A search through crystals that contain thallium for a given bulk modulus

This search aims to find which of 13 crystals that contain thallium reaches a bulk modulus of 22.15 GPa, to within 2.00 GPa. The calculations use PET-OMAD-S in UPET, one crystal after another. Each candidate's formation energy has been calculated before, and those values are collected below.

\begin{tabular}{lrr}
\hline
candidate & structure & formation energy (eV/atom) \\
\hline
Tl2Bi2Te3Se & Cm & -0.31 \\
NaTlSb2Te4 & C2/m & -0.32 \\
InTlN2 & Cm & 0.40 \\
LiTl & CsCl type & -0.27 \\
Sr2Zn4InTl & R-3m & -0.17 \\
Ca3TlN & Pm-3m & -0.73 \\
AlInTl2Se4 & I-42m & -0.60 \\
Ga3InTl2P6 & P-4m2 & -0.13 \\
TlAu3IN & P3m1 & 0.42 \\
LaTlAsCl & R3m & -1.22 \\
CaTl3 & Cu3Au type & -0.29 \\
Tl2BrCl & Imma & -0.92 \\
SrTl & CsCl type & -0.47 \\
\hline
\end{tabular}

In earlier calculations on crystals that contain thallium, a higher formation energy has mostly been accompanied by a higher bulk modulus, which gives the search a sensible direction. The first candidate is SrTl, and its bulk modulus comes out at 26.95 GPa. That is too high, so the next candidate should have a lower formation energy: AlInTl2Se4, with -0.60 eV/atom. It gives 29.63 GPa. Contrary to the rule of thumb, AlInTl2Se4 lands further from the target, a reminder that the formation energy does not tell the whole story. The search continues from here. Being too high, the result points towards a lower formation energy, so Ca3TlN is tried next. Its formation energy is -0.73 eV/atom, and it yields 51.90 GPa. The result for Ca3TlN does not follow the rule of thumb and ends up further from the target. Clearly the formation energy is not everything, and the search proceeds. Since the value is above the target, the search moves to a crystal with a lower formation energy, namely LaTlAsCl (-1.22 eV/atom), which gives 22.30 GPa. This result is close enough to the target of 22.15 GPa, which makes this crystal the one sought.